Here we search for the share of Au replaced by Pd that gives NaAuPb (Fmmm) a density of 9.830 g/cm³, to within 0.070 g/cm³. The calculations are done with PBEsol, using the unnamed plane-wave code. Before we look for an answer, keep in mind that calculations can only be run at a fixed set of settings, namely 0, 25, 50, 75 and 100 %.

We begin at 50 %. This first run gives 9.263 g/cm³.
So far the value is too low. To learn which way to move, we need a second point, and we take it at 100 %. The result is 8.511 g/cm³.
The last step went the wrong way, so the next run is at 25 %, on the other side. It gives 9.576 g/cm³.
The last two runs define a straight line, and that line reaches the target near 7 %. The closest setting on offer is 0 %. It gives 9.832 g/cm³.
That result lies within the tolerance, and we can stop here. The search took four runs.